This section determines the strain along [0001] under uniaxial stress for which the volume per atom of ThAl2 (P6/mmm) is 23.14 Å³ within 0.02 Å³. All runs use MACE-MPA-0 in MACE. Runs are available at -1.2, 0, +1.2 and +2.4 % and at no intermediate or further settings.

The first run, at 0 %, gives 23.28 Å³. So far the result is too high. From physics, stretching a crystal usually gives it more volume. Accordingly, -1.2 % was run next, and it gave 23.14 Å³. This meets the target within the tolerance. The search stops here, with two runs made in total.